### Finding the strain along [001] under uniaxial stress that gives SnS (Cmcm) a desired volume per atom

Here the question is at which strain along [001] under uniaxial stress the volume per atom of SnS (Cmcm) comes to 24.15 Å³ (within 0.02 Å³). Calculations with rev-vdW-DF2 in VASP provide the answer. Runs are available at -1.6, -0.8, 0, +0.8 and +1.6 % and at no other settings.

A first run at 0 % returns 24.12 Å³. The value so far is too low. Since stretching a crystal usually gives it more volume, the next run moved to +0.8 %, which gave 24.20 Å³. The search ends without a match. Settings 0 % and +0.8 % are neighbours, and their results bracket the target of 24.15 Å³ without either falling within the tolerance. The closest is 0 %, with 24.12 Å³. Interpolating linearly between them puts the target at roughly +0.30 %.